We searched 9 films with (11-20) faces that contain tin for a crystal whose electron affinity equals 3.2 eV to within 0.1 eV, calculating one candidate at a time with HSE06 in VASP. The geometries used here were taken from earlier relaxations with PBE.

Previously calculated values of the band gap for the candidates are summarised below.

```
candidate            crystal structure                    film  band gap (eV)
Mg2Sn2BiAs3(11-20)                   –  9 Å, Bi at the surface          0.805
SiGeSn2(11-20)                     R3m         8.7 Å, H-capped          1.515
Si3Sn(11-20)                       R3m         8.1 Å, H-capped          1.803
SiSnC2(11-20)                   P6_3mc                   8.4 Å          1.102
Si2Sn(11-20)                     P-3m1         8.3 Å, H-capped          1.859
Si2GeSn(11-20)                    P3m1         6.2 Å, H-capped          2.674
Rb2SnF6(11-20)                   P-3m1                   9.3 Å          7.090
Mg2Sn2TeSeC2(11-20)                  –  8 Å, Se at the surface          0.293
SiGe4Sn(11-20)                    P3m1         8.3 Å, H-capped          1.526
```

Candidates were selected using the trend found earlier for films with (11-20) faces that contain tin: a larger band gap mostly came with a smaller electron affinity.

1. Starting with SiSnC2(11-20), we obtained 4.1 eV.
2. The result was too high, so a crystal with a larger band gap was chosen next: Si2GeSn(11-20), with a band gap of 2.674 eV. It gave 2.8 eV.
3. Fitting a straight line to the last two points gave a band gap of roughly 2.190 eV for the target. The candidate nearest to this, Si2Sn(11-20) (1.859 eV), gave 3.3 eV.

This crystal was therefore the one sought, and the search ended.